### Screening point defects in crystals that contain tellurium for a given change in volume per atom

A change in volume per atom of 3.51 %, within 0.10 %, is the target. The 14 candidates are point defects in crystals that contain tellurium, and each is calculated individually with PBE+D3(BJ) in GPAW 26.7.0.

Earlier calculations provide the distance to the site's neighbours of the candidates. The following table summarises them.

| candidate | crystal structure | defect | mean distance to neighbours (Å) |
|---|---|---|---|
| W4Te3S5 | P3m1 | Nb-doped, cell of 36 atoms | 2.4648 |
| WMo3TeSe7 | Cm | As-doped, cell of 24 atoms | 2.5297 |
| Nb4TeSe7 | P3m1 | Ta-doped, cell of 36 atoms | 2.5948 |
| WTeS | P-3m1 | As-doped, −2.25% biaxial strain in the (0001) plane, cell of 24 atoms | 2.5694 |
| Ga3InTeSe3 | P3m1 | 8.33% Bi | 2.6926 |
| Ga3InTe2Se2 | P3m1 | 16.7% Si | 2.6098 |
| ZrTe2 | CdI2 type | 11.1% Ta, +1.5% biaxial strain in the (0001) plane | 2.8253 |
| ZrHfTe2Se2 | P3m1 | La-doped, cell of 24 atoms | 2.9933 |
| Hf4TeSe6S | Pm | P-doped, cell of 24 atoms | 2.5426 |
| ReMoTeS3 | P3m1 | Sb-doped, cell of 24 atoms | 2.7930 |
| WMoTeS3 | P-6m2 | Sb-doped, cell of 36 atoms | 2.7289 |
| W4TeS7 | P3m1 | P-doped, cell of 36 atoms | 2.4246 |
| Al4TeSeS2 | P3m1 | I-doped, +1.5% biaxial strain in the (0001) plane, cell of 32 atoms | 2.8700 |
| HfTeSe | P3m1 | Sb-doped, cell of 27 atoms | 2.8368 |

Among point defects in crystals that contain tellurium, a larger distance to the site's neighbours mostly goes with a larger change in volume per atom, as earlier results show. The search uses this to choose the next candidate. The first calculation is for I-doped Al4TeSeS2. It yields a change in volume per atom of 1.40 %. A result that is too low calls for a larger distance to the site's neighbours. The candidate La-doped ZrHfTe2Se2 has 2.9933 Å. It yields 3.56 %. This value is within the tolerance. The search thus ends after two runs with this crystal.